We want to find the share of Sb replaced by Bi at which the density of B4SbAsP2 (Pmm2) reaches 5.5 g/cm³, within 0.1 g/cm³. To answer this, we run calculations with GFN1-xTB in tblite. Our runs are limited to the settings 0, 33.3, 66.7 and 100 %.

We begin with a run at 0 %, which gives 4.7 g/cm³. I start at one end of the range, and the result falls short. This leaves settings on one side only. With 66.7 %, the value becomes 5.5 g/cm³. Since the value is within the tolerance, the search ends.